Screening crystals that contain carbon for a given minimum direct gap

The aim is to find, among 10 crystals that contain carbon, one with a minimum direct gap of 1.30 eV, within 0.20 eV. Candidates are calculated one after the other with PBEsol in Quantum ESPRESSO 7.5. From earlier calculations, the mean nearest-neighbour distance is known for each candidate. The values are:

| candidate | structure | mean nearest-neighbour distance (Å) |
|---|---|---|
| GePbC2 | P-4m2 | 2.0754 |
| ZrGeC2 | R3m | 2.0428 |
| GeC2O6 | C222 | 1.4215 |
| GeSiC2 | P-4m2 | 1.9139 |
| LiInC | half-Heusler | 2.3194 |
| SiC | P4_2/mnm | 1.8610 |
| NaCO2 | P2_1/c | 1.5308 |
| CaCO3 | R-3c | 1.5031 |
| Cs2PtC2 | P-3m1 | 2.2086 |
| KCSN | Pbcm | 1.7324 |

Earlier results for crystals that contain carbon show that those with a larger mean nearest-neighbour distance mostly have a smaller minimum direct gap. This guides the choice of candidates.

The search starts with GePbC2, which gives 0.45 eV. Too low. A crystal with a smaller mean nearest-neighbour distance is chosen, GeSiC2 (1.9139 Å), and gives 1.75 eV. Linear estimate from the last two results: a mean nearest-neighbour distance of about 1.9698 Å. The closest remaining candidate is ZrGeC2, at 2.0428 Å. Result: 1.11 eV. The search ends with this crystal.